I look among 11 crystals that contain sulfur for one with a minimum direct gap of 0.524 eV, within 0.060 eV. Each candidate is calculated separately with r2SCAN in GPAW 26.7.0. For the structures themselves I relied on a prior relaxation with PBEsol. The mean atomic mass of each candidate is already known and listed below.

| candidate | structure | mean atomic mass (u) |
|---|---|---|
| BaTiSO2 | Pmm2 | 49.85 |
| Ag3SbS3 | R3c | 77.36 |
| CdGePbS4 | I-4 | 74.35 |
| Zn3SeS2 | P3m1 | 56.54 |
| Pb6SeS5 | P-3m1 | 123.54 |
| Ag3AsS3 | R3c | 70.67 |
| YAlS3 | R-3c | 42.41 |
| Mg6SeS5 | P3m1 | 32.09 |
| NaS | P6_3/mmc | 27.52 |
| Cd2SeS | P3m1 | 83.96 |
| BeCd3SeS3 | P3m1 | 65.17 |

In earlier results for crystals that contain sulfur, the mean atomic mass and the minimum direct gap mostly move in opposite directions: a higher mean atomic mass usually means a smaller minimum direct gap. I let this guide the search. I start with YAlS3. The calculation gives 1.800 eV. The result is above the target. I therefore choose Cd2SeS, with a higher mean atomic mass of 83.96 u, and get 1.233 eV. Since the value is too high, I move to Pb6SeS5, whose mean atomic mass is higher at 123.54 u. The result is 0.496 eV. It matches the target of 0.524 eV within the tolerance, so this is the crystal I was looking for.